Here, LDA calculations in VASP locate the share of S replaced by Te that gives Zn4CdSe2S3 (R3m) a volume per atom of 22.7 Å³ to within 0.3 Å³. Runs are possible at 0, 16.7, 50, 83.3 and 100 % only.

Starting at 16.7 %, the calculation gives 21.7 Å³. Too low so far. Since one run cannot show the direction, the search tries 83.3 % next, which gives 25.1 Å³.

A linear estimate from the last two runs puts the target near 36 %. The run at 50 %, the closest setting available, gives 23.3 Å³. The settings 16.7 % and 50 % are neighbours, and the target of 22.7 Å³ lies between their results, but neither result falls within the tolerance. The closest is 50 %, with 23.3 Å³. A straight line between the two results reaches the target at about 38 %.